Adjusting the biaxial strain in the (0001) plane to reach a wanted isotopically pure lattice thermal conductivity at 300 K in GaBPN (P3m1)

We want the biaxial strain in the (0001) plane at which GaBPN (P3m1) has an isotopically pure lattice thermal conductivity at 300 K of 170.11 W/(m K). A deviation of up to 4.00 W/(m K) is acceptable. The calculations use PBEsol in VASP 6.6.1. Runs are possible only at the settings -3.6, -2.4, -1.2 and 0 %.

At 0 %, the calculation gives 145.98 W/(m K).

A first result below the target at the outermost setting leaves only one direction open. The search therefore turns to -1.2 % and finds 170.59 W/(m K).

This is within the tolerance. The search ends here.

If we interpolate between the runs, the exact value 170.11 W/(m K) lies at roughly -1.18 %.